Using LAMMPS and EAM, a series of runs was performed on Ta (bcc) to locate the thickness of a film with (110) faces at which its mean nearest-neighbour distance equals 2.841 Å within 0.001 Å. The setting may take the values 4.6, 9.3, 13.9 and 18.5 Å and no others.

The first run, at 4.6 Å, gives 2.824 Å.

With the first run at the outermost setting and its value too low, only settings on the opposite side are left to consider. The next run, at 9.3 Å, gives 2.841 Å.

This value meets the target within the tolerance, and the search is therefore complete.